For K2SnPbO3 (C2), we look for the biaxial strain in the (001) plane at which the density comes to 5.091 g/cm³, allowing 0.010 g/cm³ either way. We use PBE+D3(BJ) in CP2K 2026.2 for each calculation. Only the settings -1, 0, +1 and +2 % can be used for the runs, so we have to pick from this list.

At 0 %, the first calculation gives 5.025 g/cm³.

The value so far is too low. Since stretching a crystal usually lowers its density, the next run uses -1 %, and it gives 5.095 g/cm³.

This falls within the tolerance, so the search is finished.